Goal: which of 12 crystals that contain aluminium has an effective electron mass of 0.10 mₑ, within 0.02 mₑ? Effective electron mass calculated one candidate at a time, with SCAN in VASP. Geometry came from an earlier relaxation with r2SCAN, not with the method used here.

Known from earlier runs: the band gap of each candidate. See the table.

```
candidate      structure  band gap (eV)
AlInO3              R-3c          2.733
AlIn5As3P3          P3m1          0.646
LaAl2BiO6          I-42m          2.814
AlIn3B2N6             Cm          0.966
Al3Ga3SbAs3P2         Cm          0.931
Al4Sb3As             R3m          0.726
AlInB2N4              Cm          1.287
Al2Ga3In2BP8          Pm          1.064
MgHfAl2O6            R32          4.341
Y2Sc2AlN5           C2/m          0.695
LaTiAlPbO6        P4/nmm          2.001
AlGaCu2Te2Se2         C2          0.723
```

Among crystals that contain aluminium, earlier results link a larger band gap to a larger effective electron mass in most cases. The choice follows this.

Run 1 is Al4Sb3As. Its effective electron mass comes out at 0.13 mₑ. The value is too high. With a smaller band gap of 0.646 eV, AlIn5As3P3 is next and gives 0.05 mₑ. Too low a result points to a larger band gap, and AlGaCu2Te2Se2, at 0.723 eV, is calculated next, yielding 0.10 mₑ. Result for AlGaCu2Te2Se2 is 0.10 mₑ, close enough to 0.10 mₑ. Search ends after three runs.